The aim of this part was to find the strain along [010] under uniaxial stress at which the transverse strain of Cd4TeSe2S (Pmm2) reached -0.499 %, within 0.070 %. To answer this, calculations were run with PET-OMAD-S in UPET. Because runs were possible at -2, -1, +1 and +2 % only, the search was restricted to this set of settings.

I started at -1 %, which gave 0.353 %.

At this point the value was too high. From physics, a crystal that is stretched in one direction usually shrinks across it. Following this, +2 % was run next and gave -0.724 %.

From a straight line through the two most recent runs, the target lay at about +1.4 %. The next run was made at +1 %, the nearest available setting, and gave -0.360 %.

In the end no available setting worked. The target, -0.499 %, was between the values from +1 % and +2 %, and both missed the tolerance. The best of these was +1 % at -0.360 %. A linear fit between the two results suggested about +1.4 %.